**Determination of the share of Ga replaced by In that gives GaSb (zinc blende) a prescribed lattice parameter a**

For GaSb (zinc blende), the share of Ga replaced by In is sought at which the lattice parameter a equals 6.41 Å, within 0.02 Å. Calculations with r2SCAN, carried out in VASP, provide the answer. Only the settings 0, 25, 50, 75 and 100 % are accessible to calculation.

A first calculation at 75 % yields 6.45 Å. The result lies above the target. To establish which way to move, a second run is made at 25 %, yielding 6.25 Å. With the target between the values found at 25 % and 75 %, the search continues at 50 %, which gives 6.35 Å. The target of 6.41 Å lies between the results for the neighbouring settings 50 % and 75 %, but neither result is within the tolerance. The closer of the two is 75 %, with 6.45 Å. A straight line between the two results reaches the target at about 65 %.